Among 12 crystals that contain zirconium, the aim is to find one whose formation energy is −0.5740 eV/atom, within 0.0900 eV/atom. Each candidate is calculated in turn with r2SCAN using GPAW. The candidates and their mean nearest-neighbour distance, as found in earlier calculations, are as follows.

\begin{tabular}{lr}
\hline
candidate & mean nearest-neighbour distance (Å) \\
\hline
ZrSnSe4 (I-4) & 2.5442 \\
ZrHfTi2Si4Ge4 (P2) & 2.6039 \\
Zr2SiC (Pmmn) & 2.3808 \\
ZrAl2PbO6 (P4/mmm) & 1.9896 \\
Zr6C5N (P-3m1) & 2.3187 \\
ZrWSn2Se4S4 (C2/m) & 2.5374 \\
ZrS2 (P2\_1/c) & 2.5445 \\
Zr5CuSn3 (P6\_3/mcm) & 2.8353 \\
Zr3WSi2Ge2 (Pm) & 2.5857 \\
ZrS (NiAs type) & 2.6408 \\
ZrTaC2 (P4/mmm) & 2.2780 \\
ZrTi3O8 (Immm) & 1.9663 \\
\hline
\end{tabular}

Earlier results for crystals that contain zirconium show that those with a larger mean nearest-neighbour distance mostly have a higher formation energy. This guides the choice of the next candidate.

Starting with ZrTi3O8, the formation energy comes out at −3.3753 eV/atom. That is too low, so a crystal with a larger mean nearest-neighbour distance comes next: Zr5CuSn3, whose mean nearest-neighbour distance is 2.8353 Å. It gives −0.6058 eV/atom. That matches the target of −0.5740 eV/atom, and the search stops with this crystal.